We look for the biaxial strain in the (001) plane that brings the band gap of H2C7S6 (P-1) to 1.118 eV, allowing a deviation of 0.005 eV. Each run uses r2SCAN in VASP 6.6.1. All crystal structures had first been relaxed with r2SCAN+D3(BJ), and the calculations start from these. The available settings are -3, -2, -1 and 0 %, and no other values can be run.

A first run is made at 0 %, and it gives 1.208 eV. Next comes -2 %, which gives 1.173 eV. It is chosen because the first run, made at the extreme setting, gave a value that was too high, so only settings on the opposite side are left to try.

The direction was right, the step too short. A run at -3 %, further in the same direction, gives 1.117 eV. This is within the tolerance of the target, so the search ends here. For exactly 1.118 eV, interpolation between the runs gives a setting of about -2.98 %.